For ZrGeO4 (P-4m2), the pressure is to be found at which the minimum direct gap equals 3.206 eV within 0.020 eV. Runs are made with GLLB-SC in GPAW. Prior to these calculations, all structures were relaxed using PBEsol. No settings other than 0, 3, 6 and 12 GPa are available for runs.

The initial run is carried out at 0 GPa and gives 2.861 eV. The first run was made at an extreme of the available settings, and the value obtained was too low. Only the settings on one side therefore remain, and 3 GPa is taken next. It gives 2.952 eV.

On a straight line through the last two results the target lies near 11.4 GPa. This is approximated by 12 GPa, which gives 3.200 eV. The tolerance is met, and no further runs are needed. In all, three runs were made.